PBEsol calculations in Quantum ESPRESSO 7.5 are run one candidate at a time to find which of 11 films with (110) faces has an electron affinity of 0.797 eV, within 0.100 eV.

From earlier calculations, the band gap is known for every candidate:

| candidate | crystal structure | film | band gap (eV) |
|---|---|---|---|
| TaRhO4(110) | I4_1md | 7.1 Å | 0.31 |
| CdTe(110) | zinc blende | 9.2 Å | 1.44 |
| Sc3Al2N5(110) | I4/mmm | 4.3 Å | 1.20 |
| MgPbSe2(110) | – | 9 Å, Mg at the surface | 1.13 |
| Ca3BN3(110) | P4/mmm | 7.5 Å | 0.85 |
| AlSb(110) | zinc blende | 19.6 Å | 0.56 |
| Mg4ZnO5(110) | C2/m | 11.3 Å | 1.88 |
| KH(110) | rock salt | 15.9 Å | 2.59 |
| SnS(110) | Pnma | 3.8 Å | 0.86 |
| Hg2SeS(110) | Pmc2_1 | 3.7 Å | 0.86 |
| SnC(110) | zinc blende | 7.1 Å, H-capped | 2.10 |

Among films with (110) faces, a larger band gap has mostly gone with a smaller electron affinity in earlier results. The search uses this as a guide. First, TaRhO4(110) is calculated, giving 6.258 eV. KH(110) follows, as its band gap of 2.59 eV is larger and the last result was too high. The result is 0.820 eV. This matches the target of 0.797 eV within the tolerance, and after two runs the crystal sought has been found.